Matching a wanted lattice parameter a within crystals of space group P4mm

There are 9 crystals of space group P4mm to choose from. We want a lattice parameter a of 4.0285 Å, with a tolerance of 0.0100 Å. SIESTA computes one candidate at a time with PBEsol+U. The mean atomic mass is known for all candidates. The table gives it.

| candidate | mean atomic mass (u) |
|---|---|
| BaSrCu2S2F2 | 57 |
| MgZrO3 | 33 |
| Ba2ZrTiO6 | 51 |
| HfTiPb2O6 | 74 |
| TiSnPb2O6 | 68 |
| MgHfO3 | 50 |
| MgTiO3 | 24 |
| Ca2TiSnO6 | 34 |
| MgSnO3 | 38 |

Earlier results for crystals of space group P4mm show a pattern. Those with a higher mean atomic mass mostly have a larger lattice parameter a. This guides the choice.

The search begins with BaSrCu2S2F2. It gives 4.0072 Å. The value falls short of the target. We pick a higher mean atomic mass. TiSnPb2O6 has 68 u and yields 4.0179 Å. The result lies below the target. So we move to a higher mean atomic mass. HfTiPb2O6, with 74 u, gives 4.0262 Å. This matches the target of 4.0285 Å. The crystal sought is found after three runs.